## Searching crystals of space group P3m1 that contain germanium for a chosen maximum zone-centre phonon frequency without LO shift

We want to find, among 10 crystals of space group P3m1 that contain germanium, a crystal whose maximum zone-centre phonon frequency without LO shift is 210 cm⁻¹, allowing 20 cm⁻¹. The maximum zone-centre phonon frequency without LO shift is calculated for one candidate after another with PET-OMat-S in UPET. Each candidate's mean atomic mass is known in advance. Here they are.

| candidate | mean atomic mass (u) |
|---|---|
| WSi2GeO8 | 37 |
| Si5Ge5Pb2 | 76 |
| TiGe3C4 | 39 |
| Si2GeC | 35 |
| Si5Ge2Sn5 | 73 |
| MgGeN2 | 31 |
| Si5Ge7 | 54 |
| ZrSi5Ge6 | 56 |
| NiPtGe3 | 94 |
| HfSi3Ge2C2 | 54 |

Earlier results for crystals of space group P3m1 that contain germanium show that those with a higher mean atomic mass mostly have a lower maximum zone-centre phonon frequency without LO shift, and this guides the choice.

For MgGeN2, the first candidate, the maximum zone-centre phonon frequency without LO shift is 788 cm⁻¹. Too high. The next candidate, Si5Ge2Sn5, has a higher mean atomic mass of 73 u and gives 401 cm⁻¹. Treating the last two results as lying on a straight line, we expect the target near a mean atomic mass of 94 u. We take NiPtGe3, whose mean atomic mass of 94 u is closest, and get 202 cm⁻¹. This crystal satisfies the requirement, and we can stop after three runs.